Among 14 crystals that contain niobium, the one with a density of 5.9 g/cm³, within 0.3 g/cm³, was sought by calculating one candidate after another with r2SCAN in VASP 6.6.1.

The following table gives the known mean atomic mass of each candidate.

```
candidate       structure  mean atomic mass (u)
ZrNbN2              Fd-3m                  53.0
NbAl6Mo2             C222                  49.6
NbMo2N3               P-6                  54.5
Ta3NbC5                Cm                  77.3
BaMg3Nb2Al2O12       I4mm                  32.1
Ti2NbVGe8            C222                  68.4
ScNbO4               Cmmm                  33.6
Ta2NbN3               R32                  82.8
Nb2CN               P-3m1                  53.0
NbAl6W               C2/m                  54.8
Ba2TiNbO6          P4/mmm                  51.1
TaNbCN               Pmm2                  75.0
NbNCl              Pmn2_1                  47.5
Ti2TaNbSi8             Pm                  49.5
```

For crystals that contain niobium, previous results indicate that the density is mostly higher when the mean atomic mass is higher, and the search made use of this.

For TaNbCN, the first candidate, the calculated density is 11.2 g/cm³. Being too high, the result leads to NbNCl, a candidate with a lower mean atomic mass of 47.5 u. Its calculation gives 3.9 g/cm³. A linear estimate from the two latest results places the target near a mean atomic mass of 55.0 u, so NbAl6W, whose mean atomic mass of 54.8 u is the closest among those remaining, is next. It gives 6.0 g/cm³. This is the crystal the search was looking for, so no further candidates were examined.